### Finding the strain along [100] under uniaxial stress that gives FeNi (P4/mmm) a chosen density of states near the Fermi level

Using r2SCAN+SOC in VASP 6.6.1, we look for the strain along [100] under uniaxial stress at which FeNi (P4/mmm) has a density of states near the Fermi level of 0.650 states/eV per atom, give or take 0.002 states/eV per atom. Before these calculations, the structures had been relaxed with r2SCAN. Only the settings -3, -1.5, 0, +1.5 and +3 % can be used for runs.

The search begins with a run at 0 %, which gives 0.643 states/eV per atom. The value is too low. With only one run we cannot tell the direction, so we try +3 % next and get 0.678 states/eV per atom. Since the results at 0 % and +3 % bracket the target, we try +1.5 %, which lies between them, and get 0.655 states/eV per atom. No available setting meets the tolerance. The neighbouring settings 0 % and +1.5 % bracket the target of 0.650 states/eV per atom, yet both miss it. Of these, +1.5 % comes closest with 0.655 states/eV per atom. Interpolating linearly between their results puts the target at about +0.9 %.